Target: effective electron mass equal to 0.26 mₑ within 0.02 mₑ, among 10 crystals of space group P4/mmm. Method WC, code SIESTA 5.4.2, one candidate per run. Known minimum direct gaps from earlier calculations, per candidate:

| candidate | minimum direct gap (eV) |
|---|---|
| NaTi2BiO6 | 2.29 |
| HfTiPb2O6 | 1.65 |
| Sr2ZrPbO6 | 1.79 |
| SrCdF4 | 4.22 |
| NaZr2BiO6 | 2.37 |
| Ba2ZrPbO6 | 1.42 |
| Ba2TiPbO6 | 0.87 |
| CsPbBr2Cl | 1.53 |
| NaHf2BiO6 | 2.55 |
| KLaSn2O6 | 1.40 |

For crystals of space group P4/mmm, previous results show a trend: larger minimum direct gap, mostly larger effective electron mass. The choice of candidates follows it.

1. SrCdF4 first: 0.49 mₑ.
2. That is above target. Next is NaHf2BiO6, with a smaller minimum direct gap of 2.55 eV. Result: 0.42 mₑ.
3. Too high, so next a crystal with a smaller minimum direct gap: Sr2ZrPbO6 (1.79 eV), which gives 0.29 mₑ.
4. A straight line through the last two results puts the target at a minimum direct gap of about 1.61 eV. The closest remaining candidate is HfTiPb2O6 (1.65 eV), which gives 0.73 mₑ.
5. HfTiPb2O6 goes the wrong way relative to the trend. Minimum direct gap alone does not decide the outcome. Since the value is too high, a smaller minimum direct gap is needed. Ba2TiPbO6, with 0.87 eV, gives 0.27 mₑ.

That is close enough to 0.26 mₑ to be within the tolerance, so this crystal is the one sought.